# Step by step: reaching a chosen mean nearest-neighbour distance in ScGe2SbTe5 (P3m1) by changing the pressure

At which pressure does the mean nearest-neighbour distance of ScGe2SbTe5 (P3m1) reach 2.8974 Å, within 0.0020 Å? We answer this with calculations using rev-vdW-DF2 in VASP. Runs are available at 0, 1, 2 and 3 GPa and at no other settings.

Starting at 2 GPa, the calculation returns 2.9024 Å. Our current value is too high. Because pressure usually brings the atoms closer together, the next run uses 3 GPa, and the result is 2.8900 Å. The search ends without a match. The settings 2 GPa and 3 GPa sit next to each other, and the target of 2.8974 Å falls between their results, yet both miss the tolerance. Of the two, 2 GPa comes closest with 2.9024 Å. If we draw a straight line between the two results, it meets the target at roughly 2.4 GPa.